At which biaxial strain in the (001) plane does the volume per atom of WS3 (ReO3 type) come to 25.6 Å³, within 0.1 Å³? I answered this with calculations using PBEsol in Quantum ESPRESSO. Only 0, +1.5, +3 and +4.5 % can be used as settings.

Starting at 0 %, I obtain 25.0 Å³.
The value so far is too low. Since stretching a crystal usually gives it more volume, I moved to +1.5 %, which gave 25.6 Å³.
This falls within the tolerance, which ends the search after two runs.